## How to pick, from crystals that contain arsenic, a crystal with a given volume per atom

The task is to pick out, from 10 crystals that contain arsenic, one that has a volume per atom of 19.58 Å³ within 0.60 Å³. We calculate the volume per atom for a single candidate at a time with PBEsol, run in CP2K 2026.2. The table below gives the mean atomic mass of each candidate, a value we already know before the search begins.

| candidate | structure | mean atomic mass (u) |
|---|---|---|
| B2AsP | Cm | 31.88 |
| GaAs | rock salt | 72.32 |
| SrTiNiAs2 | I-4m2 | 68.80 |
| YPtAs | half-Heusler | 119.64 |
| NbAsF | Cmmm | 62.28 |
| Y5AlAs6 | P-6m2 | 76.75 |
| Ta2As3 | C2/m | 117.33 |
| YScAs2 | P4/mmm | 70.93 |
| Sr3AsBr3 | Pm-3m | 82.50 |
| NiAs | NiAs type | 66.81 |

For crystals that contain arsenic, earlier results suggest that a higher mean atomic mass usually goes together with a larger volume per atom. This gives us a useful hint about which candidate to try next. We begin with NbAsF, whose volume per atom comes out as 17.09 Å³. To bring the value up toward the target, we pick a crystal with a higher mean atomic mass, namely GaAs with 72.32 u. It yields 19.05 Å³. So this is the crystal we were looking for, with a result close enough to 19.58 Å³. The search took two runs.